### Finding the share of Ti replaced by Zr that gives SrTiO3 (cubic perovskite) a chosen density

This section describes a search for the share of Ti replaced by Zr that brings the density of SrTiO3 (cubic perovskite) to 5.19 g/cm³, within a tolerance of 0.01 g/cm³. All runs used rigid-ion Morse in LAMMPS. Runs could be performed only at 0, 25, 50, 75 and 100 %.

Starting at 25 %, we obtain 5.11 g/cm³. This falls short of the target. A second run, at 0 %, is needed to see which way the value moves, and it gives 5.05 g/cm³.

Fitting a straight line to the last two points gives an estimate of about 58 %. The next run is at the nearest available setting, 50 %, and gives 5.16 g/cm³. The linear estimate based on the last two runs is about 64 %. At 75 %, the nearest setting available, the result is 5.19 g/cm³. That result lies within the tolerance, so the search stops after four runs.